Finding the pressure that gives ZnGaTlO4 (R3m) a target minimum direct gap

For ZnGaTlO4 (R3m), the minimum direct gap should come to 0.514 eV, within 0.004 eV. Calculations with PBE in FLEUR MaX-R8.1 determine the pressure needed. A relaxation with PBEsol preceded these calculations and fixed the structures. Calculations are available only at the following settings: 0, 1.5, 3 and 4.5 GPa.

We start at 0 GPa and obtain 0.486 eV.

Starting at an extreme setting gave a value below the target. The remaining candidates therefore all lie on one side, and 1.5 GPa is tried next. The result is 0.514 eV. This lies within the tolerance of the target, so the search ends after two runs.